## Tuning the lattice parameter a of CoPt2RuSi4 (Pm) by pressure

The aim is to find the pressure that gives CoPt2RuSi4 (Pm) a lattice parameter a of 5.406 Å, to within 0.002 Å. Runs with r2SCAN in VASP settle the question. Runs are available only at the following settings: 0, 1.5, 3, 4.5 and 6 GPa.

At 6 GPa, the starting point, the result is 5.394 Å. Going to 3 GPa is the natural next step, because the value is too low and pressure usually shortens the lattice parameters. The run at 3 GPa gives 5.411 Å. A straight line through the last two runs reaches the target at about 3.9 GPa. The nearest available setting is 4.5 GPa, which gives 5.403 Å. The search ends without a match. Settings 3 GPa and 4.5 GPa are neighbours, and the target of 5.406 Å falls between their results, yet both miss the tolerance. The nearer one is 4.5 GPa, which gives 5.403 Å. Drawing a straight line between the two results puts 5.406 Å at roughly 3.9 GPa.